### Share of O replaced by F as a control on the lattice parameter c of Sc3PO7 (R3m)

For Sc3PO7 (R3m), we search for the share of O replaced by F that yields a lattice parameter c of 7.1985 Å within 0.0100 Å, running PBEsol calculations in Quantum ESPRESSO 7.5. We restrict the runs to 0, 3.57, 7.14 and 14.29 %, and no intermediate settings are computed.

Starting at 3.57 %, we find 7.2332 Å. The first value is too high, but the way down is not yet clear. A run at 14.29 % gives 7.4530 Å. The last step goes the wrong way, so the next run lies on the other side, at 0 %, and gives 7.2001 Å. This is within the tolerance of the target value, so the search ends.

The runs discussed above appear in order in the following table.

| share replaced (%) | c (Å) |
|---|---|
| 3.57 | 7.2332 |
| 14.29 | 7.4530 |
| 0 | 7.2001 |